Which of these 10 crystals of space group Pm reaches a Young's modulus of 317.3 GPa? A miss of up to 7.0 GPa is allowed. We compute the Young's modulus of one candidate after another, using PET-OMAD-S in UPET 0.3.1. Each candidate's mean nearest-neighbour distance is already known from earlier work. Here they are.

```
candidate      mean nearest-neighbour distance (Å)
TaNbC2                                      2.1292
Cd2Pb6Se5S3                                 2.9099
Al3InSb2As2                                 2.5339
Al3In3Sb5P                                  2.6222
Cu2AgAuPd2Sn2                               2.6997
TiPdPt2Si3Ge                                2.4600
PtIrSiGe                                    2.4274
AlGaIn2N4                                   1.9672
TiPtSi2                                     2.4923
ZrTi3Si4                                    2.4968
```

We use a rule from earlier results for crystals of space group Pm. A larger mean nearest-neighbour distance usually comes with a lower Young's modulus. This guides the choice.

PtIrSiGe comes first. Its Young's modulus is 197.4 GPa. A smaller mean nearest-neighbour distance should bring the value up. So we try TaNbC2, at 2.1292 Å. The result is 312.9 GPa. So this crystal is the one sought. We stop here.